Aim: to find which of 10 films with (111) faces has an ionisation energy of 3.6 eV, within 0.2 eV. The ionisation energy is calculated with r2SCAN in GPAW, one candidate at a time. Values of mean nearest-neighbour distance from earlier calculations are given for all candidates in the table below.

| candidate | crystal structure | film | mean nearest-neighbour distance (Å) |
|---|---|---|---|
| Ca3Cl2F4(111) | – | 9 Å, Cl at the surface | 2.4364 |
| Na2S(111) | antifluorite | 3.8 Å | 2.8040 |
| Mg2Si(111) | antifluorite | 14.6 Å | 2.7175 |
| Cs2TeCl6(111) | Fm-3m | 18.1 Å | 2.8015 |
| CdF2(111) | fluorite | 15.6 Å | 2.3289 |
| CaF2(111) | – | 9 Å, F at the surface | 2.3594 |
| Rb2SnCl6(111) | Fm-3m | 5.8 Å | 2.6626 |
| Rb2S(111) | antifluorite | 18.1 Å | 3.3632 |
| Cu2O(111) | Pn-3m | 7.3 Å | 1.8441 |
| K2S(111) | antifluorite | 17.0 Å | 3.1978 |

Within films with (111) faces, the mean nearest-neighbour distance and the ionisation energy have so far tended to move in opposite directions, those with a larger mean nearest-neighbour distance mostly having a lower ionisation energy. This informs the selection.

The search starts with CaF2(111), which gives 8.6 eV.

Above target. Next: Rb2S(111), larger mean nearest-neighbour distance (3.3632 Å). Result: 3.0 eV.

Joining the two latest results by a straight line places the target near a mean nearest-neighbour distance of 3.2557 Å. K2S(111), with 3.1978 Å, is the nearest remaining candidate and yields 3.3 eV.

The result falls short of the target. The next candidate therefore has a smaller mean nearest-neighbour distance: Na2S(111) (2.8040 Å), which gives 4.1 eV.

After four runs, the search was stopped. The selection rule, applied to the data collected, places the required mean nearest-neighbour distance between 2.8040 Å and 3.1978 Å. No untried candidate lies within these bounds. Nearest result: K2S(111), with 3.3 eV.